At which isotropic strain does GaAs (zinc blende) attain a width of the top valence band of 3.27 eV, to within 0.02 eV? This was determined from r2SCAN calculations performed with the unnamed plane-wave code. Calculations are available only at the following settings: 0, +0.5, +1, +1.5, +2, +2.5 and +3 %.

An initial calculation at 0 % yields 3.40 eV. Since the initial calculation was performed at the extreme setting and already exceeded the target, the search could continue in one direction only. The setting +0.5 % was examined next and yielded 3.33 eV. A straight line through the last two runs reaches the target at about +0.93 %. The nearest available setting, +1 %, gives 3.26 eV. This lies within the tolerance of the target value, and the search therefore stops here.